## A search over biaxial strain in the (111) plane for a chosen density of LiPb2IO6 (Fm-3m)

Calculations with PET-MAD-S 1.6 in UPET were used to determine at which biaxial strain in the (111) plane the density of LiPb2IO6 (Fm-3m) came to 8.47 g/cm³, within 0.03 g/cm³. The calculations were restricted to the settings -3, -1.5, 0, +1.5 and +3 %, and no other values were accessible.

At 0 %, the first run gave 8.33 g/cm³. The value so far was too low. Since stretching a crystal usually lowers its density, the next run used -1.5 %, which gave 8.49 g/cm³. This was within the tolerance, and the search ended there. Interpolation between the runs put the setting for exactly 8.47 g/cm³ at about -1.31 %.